Which strain along [010] under uniaxial stress gives Ga5SbAs4 (Cm) a volume per atom of 25.174 Å³? The tolerance is 0.030 Å³. Runs with PET-OMat-S in UPET 0.3.1 settle this. Runs are available only at the following settings: 0, +1.5, +3 and +4.5 %.

The search starts at 0 %. The value there is 24.989 Å³. The result up to now is too low. The relevant fact is that stretching a crystal usually gives it more volume. This points toward +3 %. At +3 % the value is 25.388 Å³. A straight line through the last two runs reaches the target at about +1.4 %. The nearest available setting is +1.5 %. It gives 25.194 Å³. The result matches the target of 25.174 Å³ within the tolerance. The search stops after three runs.